Target: a mean nearest-neighbour distance of 2.3959 Å for Y2SO2 (P-3m1), give or take 0.0006 Å. The setting to find is the biaxial strain in the (11-20) plane. Calculations are done with PBE in Quantum ESPRESSO. The available settings are -1, 0, +1 and +2 %. There are no runs at any other setting.

First run, at -1 %: 2.3788 Å.

Current value: too low. The physics says that stretching a crystal usually moves its atoms apart, so the next setting is +1 %, and it yields 2.3961 Å.

That is within the tolerance, so the search stops here.

Interpolated between the runs, the setting for exactly 2.3959 Å is about +0.98 %.